Finding the biaxial strain in the (010) plane at which Mn5Ir2Mo (Amm2) reaches a target in-plane stress

To find the biaxial strain in the (010) plane that gives Mn5Ir2Mo (Amm2) an in-plane stress of −9.10 GPa (within 0.90 GPa), I ran a series of PBEsol calculations in VASP 6.6.1. Only the following settings can be run: -1.6, -0.8, +0.8 and +1.6 %.

At +0.8 % the result is 4.66 GPa. Here it helps to recall that more stretching needs more tensile stress. The value is currently too high, so the next run uses −0.8 % and gives −4.65 GPa. Fitting a straight line to the last two runs gives roughly −1.56 %. Taking the nearest available setting, −1.6 %, the result is −9.39 GPa. That counts as a match for the target, and the search is finished after three runs.